### A search for a target density of TaNbCo6 (P4/mmm) by adjusting the pressure

For TaNbCo6 (P4/mmm), the pressure is varied until the density reaches 11.32 g/cm³ within 0.03 g/cm³, with each run calculated by PBE in GPAW. At settings other than 0, 4, 8, 12 and 16 GPa, no runs could be done.

Starting at 0 GPa gives a value of 10.83 g/cm³.

Up to this point the value was too low. It is known that pressure raises the density, so the search moved to 8 GPa and obtained 11.16 g/cm³.

A linear estimate from the last two runs puts the target at about 11.9 GPa, so the next run is at 12 GPa, the nearest setting available. It gives 11.32 g/cm³.

The difference from the target is within the tolerance, and the search was complete after three runs.